Matching a target mean nearest-neighbour distance within crystals that contain oxygen

We screened 11 crystals that contain oxygen for a mean nearest-neighbour distance of 1.9685 Å, within 0.0100 Å, by calculating one candidate at a time with PBE+SOC in the unnamed code.

The table below gives the known mean atomic mass of each candidate.

```
candidate          mean atomic mass (u)
In2Sn2O7 (Fd-3m)                  52.64
Zr3TiO8 (I-42m)                   37.46
In2Si2O7 (Fd-3m)                  36.16
Si2GeO6 (C2)                      24.98
TiSn3O8 (I-42m)                   44.33
LiNbO2 (P6_3/mmc)                 32.96
Hf3TiO8 (I-42m)                   59.28
AlGaO3 (R32)                      28.94
ZrHf2TiO8 (C222)                  52.01
LaAgO2 (R-3m)                     69.69
SnO2 (P4_2/mnm)                   50.24
```

The selection relied on a trend observed earlier for crystals that contain oxygen: where the mean atomic mass was higher, the mean nearest-neighbour distance was mostly larger as well. First, 1.9830 Å was obtained for Hf3TiO8. The value lay above the target, and the search moved to a lower mean atomic mass. The candidate ZrHf2TiO8, with a mean atomic mass of 52.01 u, gave 2.0206 Å. Against the expected tendency, ZrHf2TiO8 gave a value further from the target. The mean atomic mass was therefore not the only factor, and the search went on. As the result was too high, TiSn3O8 followed, with a lower mean atomic mass of 44.33 u. It gave 1.9737 Å. The result met the target of 1.9685 Å within the tolerance, and this crystal was taken as the one sought.